## Search among crystals of four elements for a target minimum direct gap

We search 16 crystals of four elements for a minimum direct gap of 3.6 eV within 0.2 eV. The minimum direct gap of each candidate is calculated separately with PBE0 in VASP. The structures were not relaxed with the method used here but with PBEsol. Below, each candidate is listed with its known mean atomic mass.

| candidate | mean atomic mass (u) |
|---|---|
| ScPb2BiO6 (P4/mmm) | 76.4 |
| Al2In3P4N (R3m) | 53.6 |
| CaTi2PbO6 (I-42m) | 43.9 |
| Zn2CdTeSe2 (P3m1) | 88.1 |
| Sr2HfTiO6 (P4/mmm) | 49.8 |
| Ti2SnPb3O9 (P4/mmm) | 65.3 |
| ZrPbSeO2 (P4/mmm) | 81.9 |
| Sc2AlBiO6 (P-6m2) | 42.2 |
| Ti4PdPt3Sn4 (P-43m) | 113.2 |
| ZrTiCd2O6 (R3) | 46.0 |
| MgZnCd2S4 (P3m1) | 55.3 |
| ZnCdSeS (P3m1) | 72.2 |
| HfPbBi2O6 (Pmm2) | 90.0 |
| GaIn5As2N4 (P31m) | 70.8 |
| YScAlN3 (P3m1) | 33.8 |
| SnPbBi2O6 (Pmm2) | 84.0 |

We rely on a trend found in earlier results for crystals of four elements. A higher mean atomic mass there mostly comes with a smaller minimum direct gap. This trend informs which candidate to try.

1. The first calculation, for ScPb2BiO6, gives 1.7 eV.
2. Too low a result calls for a lower mean atomic mass. The candidate CaTi2PbO6, at 43.9 u, gives 4.0 eV.
3. A straight line through the last two results puts the target at a mean atomic mass of about 49.6 u. Of the remaining candidates, Sr2HfTiO6 comes nearest, with 49.8 u. It gives 4.9 eV.
4. Contrary to the expected trend, Sr2HfTiO6 lies further from the target. The mean atomic mass alone does not decide the outcome. Since the value is too high, ZnCdSeS is taken next for its higher mean atomic mass of 72.2 u. The result is 2.4 eV.
5. A linear estimate from the last two results places the target near a mean atomic mass of 61.4 u. The closest remaining candidate is Ti2SnPb3O9, at 65.3 u, which gives 3.7 eV.

The target is met by Ti2SnPb3O9, at 3.7 eV. In total, five runs were made.